The aim is to find the thickness of a film with (010) faces at which the minimum direct gap of ZnCdHgTe3 (Imm2) reaches 1.535 eV, within 0.030 eV. Calculations with PBE in the unnamed code are used to answer this. The choice is limited to 4.6, 6.9, 9.2 and 11.4 Å, because runs were possible only at these settings.

At 9.2 Å, the first calculation gives 1.067 eV. This lies below the target. To find out which way to go, a second run is made at 11.4 Å, and it gives 0.905 eV. The last step went the wrong way, so the next run is at 6.9 Å, on the other side. It gives 1.149 eV. The last step went the right way but not far enough, so the next run is at 4.6 Å, further on. It gives 1.543 eV. The difference from the target is within the tolerance, and the search was complete after four runs.